Which of 12 crystals of space group R3m has a maximum zone-centre phonon frequency without LO shift of 781.06 cm⁻¹, within 20.00 cm⁻¹? We calculate the maximum zone-centre phonon frequency without LO shift for one candidate at a time, with PET-OMat-S+D3(BJ) in UPET.

Earlier work gives us the bulk modulus for all candidates. The table collects them.

| candidate | bulk modulus (GPa) |
|---|---|
| Al4As3P | 76.2 |
| Zn2HgS3 | 68.1 |
| NiICl | 46.0 |
| ScSb3Te3Se3 | 39.3 |
| Cd2AsI | 25.6 |
| Si3Ge6Sn5 | 50.8 |
| ScSb3Te2Se4 | 36.5 |
| Cd2PI | 29.2 |
| InBSbP | 71.7 |
| AlIn3Sb3P | 49.4 |
| HfSiC2 | 167.3 |
| Al5BiSb4 | 51.7 |

Earlier data on crystals of space group R3m show a trend. Those with a higher bulk modulus mostly also have a higher maximum zone-centre phonon frequency without LO shift. We let this trend guide the search.

Candidate one is AlIn3Sb3P. The calculation gives 362.46 cm⁻¹. We need a higher value, so we move to a higher bulk modulus. HfSiC2 has 167.3 GPa and gives 783.73 cm⁻¹. So this crystal is the one we want. The search ends.